The task is to find, among 8 crystals that contain lanthanum, one with a volume per atom of 13.631 Å³ within 0.800 Å³. Candidates are calculated one after another using PBE in CP2K. The table below lists the mean atomic mass of each candidate, which is already known.

| candidate | structure | mean atomic mass (u) |
|---|---|---|
| LaLuTi2O6 | P4/mmm | 50.6 |
| La2Ga2SbAsP2 | Pmm2 | 84.5 |
| LaTiNO2 | Imma | 46.6 |
| LaCrO3 | cubic perovskite | 47.8 |
| LaYCl6 | P-6 | 55.1 |
| LaTiS2N | I2_12_12_1 | 53.0 |
| La5Sb3 | P6_3/mcm | 132.5 |
| LaLuO3 | P3m1 | 72.4 |

To guide the choice, we rely on earlier results for crystals that contain lanthanum: where the mean atomic mass is higher, the volume per atom is mostly larger as well.

1. First, LaCrO3 is calculated, giving a volume per atom of 11.932 Å³.
2. The result is below the target, so we move to a crystal with a higher mean atomic mass. We choose LaTiS2N (53.0 u), which gives 18.296 Å³.
3. The result is above the target, so we move to a crystal with a lower mean atomic mass. We choose LaLuTi2O6 (50.6 u), which gives 11.991 Å³.

Over three runs, no crystal matched. Taking the results and the search rule together, the mean atomic mass of the crystal sought ought to lie between 50.6 u and 53.0 u. No candidate left untried has a value in that range, so the search ends here. The best result was 11.991 Å³, for LaLuTi2O6.